Target: a density of 9.26 g/cm³ for WSe2 (P6_3/mmc), within 0.07 g/cm³. The share of Se replaced by S is varied in PET-OMat-S+D3(BJ) runs with UPET. Runs are possible only at 0, 12.5, 50, 87.5 and 100 %.

At 50 %, the first run gives 8.66 g/cm³. The result is too low. To find the direction, a second run is made at 0 %, which gives 9.46 g/cm³.

Drawing a straight line through the last two results puts the target near 13 %. The closest available setting is 12.5 %, which gives 9.28 g/cm³. This is within tolerance of the target, so the search ends.